Suppose we need the volume per atom of ZrHfS4 (P-3m1) to be 20.696 Å³, within 0.090 Å³. Calculations with PBE+D3(BJ) in GPAW tell us which pressure achieves this. Calculations are available only at the following settings: 0, 1, 2 and 4 GPa.

The first run, at 0 GPa, gives 21.663 Å³.
With the result too high, we can rely on a simple physical fact: pressure lowers the volume per atom. The setting that this suggests next is 2 GPa, and it gives 20.665 Å³.
At 2 GPa we obtain 20.665 Å³, which meets the target. The search needed two runs.